Task: find which of 11 crystals of space group P-6 had a minimum optical phonon frequency of 110.14 cm⁻¹, within 3.00 cm⁻¹. The minimum optical phonon frequency was calculated with PET-OMat-S in UPET 0.3.1, one candidate at a time.

For each candidate the bulk modulus had been calculated before. The table gives these values.

| candidate | bulk modulus (GPa) |
|---|---|
| Mg5Co9As7 | 125 |
| Ca3Ag3AsP2 | 64 |
| HfNbN2 | 254 |
| Ta2Nb2CrWN6 | 276 |
| Mg5Co9P7 | 150 |
| Mn3Ru3AsP2 | 172 |
| Ta2NbC3 | 251 |
| Ta2MoN3 | 306 |
| Ca3Ag3BiP2 | 55 |
| ZrTa2Nb2WN6 | 280 |
| HfCrN2 | 227 |

Guide for the choice: in earlier results for crystals of space group P-6, those with a higher bulk modulus mostly also had a higher minimum optical phonon frequency.

1. The first crystal calculated was Ca3Ag3AsP2, with a result of 67.26 cm⁻¹.
2. Too low, so a crystal with a higher bulk modulus was taken next: Mg5Co9P7 (bulk modulus 150 GPa). It gave 105.50 cm⁻¹.
3. Fitting a straight line to the last two results pointed to a bulk modulus of about 160 GPa. Next was Mn3Ru3AsP2, with 172 GPa, the nearest available. Result: 110.36 cm⁻¹.

Its result lay within the tolerance, so this was the crystal looked for. The search ended after three runs.